We search 15 crystals of space group P-6m2 for a shear modulus of 178.65 GPa, allowing 7.00 GPa. One candidate at a time is calculated with PET-OMAD-S in UPET. Previous calculations supply the volume per atom for all candidates. They are collected in the following table.

```
candidate,volume per atom (Å³)
NbVN2,9.58
WMo3N4,9.88
Ag6RhIr,15.86
Pt2SnBi,21.30
Zr2TiNb3,18.72
Hf3MoN4,10.92
Sc5AlN6,12.64
CaLiY6,30.63
Hf2NbMoN4,10.70
Al3Ni,14.19
Ti2P4Te,23.81
Cs2GeCS,25.46
NaCa6LiN2,28.14
Li6ZnCu,15.56
Ta2MoN3,10.39
```

Earlier results hold a useful trend for crystals of space group P-6m2. Their shear moduli mostly fall as their volumes per atom rise, so a larger volume per atom points to a lower shear modulus, and this guides the choice.

The first candidate is Sc5AlN6, with a shear modulus of 77.45 GPa. Too low, so we move to a smaller volume per atom. For NbVN2, with 9.58 Å³, the result is 210.20 GPa. From a straight line through the two latest results, the target lies at a volume per atom of roughly 10.31 Å³. We take Ta2MoN3, with 10.39 Å³, and obtain 182.92 GPa. This crystal is the one sought, and the search ends.